Setting the volume per atom of YTaO4 (C2/m) through the choice of strain along [100] under uniaxial stress

We look for the strain along [100] under uniaxial stress that brings the volume per atom of YTaO4 (C2/m) to 15.414 Å³, to within 0.009 Å³, with PBE calculations run in VASP 6.6.1. Only -3, -2, -1 and 0 % are available as settings for the runs.

We start at 0 % and obtain 15.536 Å³.

So far the result is too high, and stretching a crystal usually gives it more volume. The search therefore moves to −2 % and obtains 15.415 Å³.

The result is close enough to 15.414 Å³, and the search ends here.